The aim is to locate the biaxial strain in the (001) plane for which Al2GaN3 (Immm) has a strain normal to the plane of 0.53 %, accurate to 0.08 %, and VASP calculations at the PBE level serve this purpose. Only the settings -2, -1, +1 and +2 % are accessible to the calculations, which restricts the comparison to these points.

A calculation at +1 % provides the starting value of -0.31 %. The result so far was too low, and since a crystal that is stretched in a plane usually gets thinner across it, the next run used -2 %, which gave 0.74 %. A linear estimate based on the two latest runs gives roughly -1.4 %, and the calculation at the closest available setting, -1 %, returns 0.35 %. The search thus closed without success. Between the adjacent settings -2 % and -1 % the result passes through the target of 0.53 %, yet neither of them lies within the tolerance. The nearer is -1 %, which gives 0.35 %, and linear interpolation between the two results points to a setting of about -1.5 %.